Our question: which of 8 films that contain iron has a net spin moment per atom of 1.80 μB, within 0.03 μB? We calculate the net spin moment per atom for one candidate at a time, with vdW-DF-C09 in SIESTA. Keep in mind where the structures come from. They were relaxed earlier with PBEsol. Earlier calculations give the density of states near the Fermi level of each candidate. They are listed below.

```
candidate        crystal structure                     film  DOS within 0.2 eV of the Fermi level (states/eV per atom)
LaFeSi(100)                 P4/nmm                    4.0 Å                                                       0.43
FeGe(10-10)                 P6/mmm                   14.1 Å                                                       0.71
FeNi(001)                     C2/m                    4.3 Å                                                       1.04
Mn3Fe3Sn2(0001)                  –   8 Å, Fe at the surface                                                       0.99
Al5Fe2Ni7(110)                   –  14 Å, Fe at the surface                                                       0.65
FeMoSi2(001)                  P2_1                    4.7 Å                                                       0.90
Fe2O3(10-11)                  R-3c                    5.8 Å                                                       0.80
FeNi3(111)              Cu3Au type                    6.0 Å                                                       0.99
```

Among films that contain iron, a higher density of states near the Fermi level mostly goes with a larger net spin moment per atom. This guides our choice.

First up: FeNi3(111). We get a net spin moment per atom of 1.21 μB.

Since the value is too low, a crystal with a higher density of states near the Fermi level is chosen next. This is FeNi(001), with 1.04 states/eV per atom, and it gives 1.79 μB.

That does it. FeNi(001) gives 1.79 μB and meets the target of 1.80 μB, after two runs.